Let us find, among 9 point defects in crystals that contain thallium, one whose substitution energy is 2.887 eV within 0.070 eV. We calculate the candidates one by one with SevenNet-l3i5 in SevenNet.

The table below lists the distance to the site's neighbours of each candidate, known from earlier calculations.

| candidate | crystal structure | defect | mean distance to neighbours (Å) |
|---|---|---|---|
| Tl3AsO4 | P6_3 | Sn-doped, cell of 32 atoms | 1.9817 |
| Mn2GaTlCo4 | R-3m | Li-doped, cell of 32 atoms | 2.7475 |
| Tl3SbS3 | R3m | Te-doped, cell of 28 atoms | 2.8350 |
| GaTlTe2 | I4/mcm | Ge-doped, cell of 32 atoms | 2.7190 |
| ZnGaTlO4 | R3m | Cl-doped, cell of 28 atoms | 2.3066 |
| InTlSe2 | I4/mcm | Sn-doped, cell of 32 atoms | 2.6076 |
| BaMg2Tl | Heusler | Zn-doped, cell of 32 atoms | 3.2363 |
| TlBi2 | P6/mmm | Cd-doped, cell of 36 atoms | 3.6770 |
| AlTlF4 | I4/mcm | Si-doped, cell of 24 atoms | 1.7188 |

For point defects in crystals that contain thallium, earlier results show the distance to the site's neighbours and the substitution energy mostly moving in opposite directions, so a larger distance to the site's neighbours suggests a lower substitution energy. That guides our choice.

The first candidate is Li-doped Mn2GaTlCo4. Its substitution energy comes out as 0.454 eV.

Since the result is too low, Si-doped AlTlF4 comes next. Its distance to the site's neighbours of 1.7188 Å is smaller. The calculation gives 2.879 eV.

This crystal meets the target, and we have found it after two runs.